## Setting the volume per atom of NbWSi2Ge2 (Cm) by way of the biaxial strain in the (001) plane

The question is at what biaxial strain in the (001) plane the volume per atom of NbWSi2Ge2 (Cm) equals 15.046 Å³, give or take 0.030 Å³. Each run is a SevenNet-l3i5 calculation in SevenNet 0.13.0. The available settings are -2, -1, 0, +1 and +2 %, and no others.

At 0 %, the result is 14.867 Å³.
We are too low at the moment. Since stretching a crystal usually gives it more volume, +2 % is the sensible next step. It comes out at 15.195 Å³.
The linear estimate from the last two runs is about +1.1 %. The closest available setting is +1 %, and it gives 15.029 Å³.
Good enough. The search is finished.